### Worked exercise: searching crystals that contain chlorine for a given formation energy

Calculations with rVV10 in the unnamed code, one candidate at a time, are used to find which of 12 crystals that contain chlorine has a formation energy of -0.973 eV/atom, within 0.040 eV/atom. Earlier calculations give the volume per atom of each candidate, listed in the table below.

| candidate | structure | volume per atom (Å³) |
|---|---|---|
| PtH12C12N2Cl4 | P-1 | 11.6 |
| AgAuTcCl6 | R3 | 22.8 |
| FeClO | Pmmn | 16.1 |
| Al2NCl | P3m1 | 18.7 |
| In2NCl | P3m1 | 24.2 |
| Cd2FeBr5Cl | P3m1 | 27.2 |
| InAgTcCl6 | R3 | 23.9 |
| CdGe2Cl6 | P-3m1 | 25.7 |
| H7C14N2Cl | P-1 | 10.6 |
| MnPbCl6 | Pmma | 26.7 |
| Ga2NCl | P3m1 | 20.0 |
| CuH12C4N20Cl2 | P4nc | 10.1 |

Since earlier results for crystals that contain chlorine show the formation energy mostly falling as the volume per atom rises, we choose candidates with this in mind.

1. We start with CuH12C4N20Cl2. The calculation gives -0.030 eV/atom.
2. Since the value is too high, we look for a larger volume per atom. In2NCl, at 24.2 Å³, gives -0.191 eV/atom.
3. The result is above the target. The next candidate should have a larger volume per atom, so we take MnPbCl6 (26.7 Å³) and obtain -0.949 eV/atom.

That matches the target of -0.973 eV/atom, and the search is complete.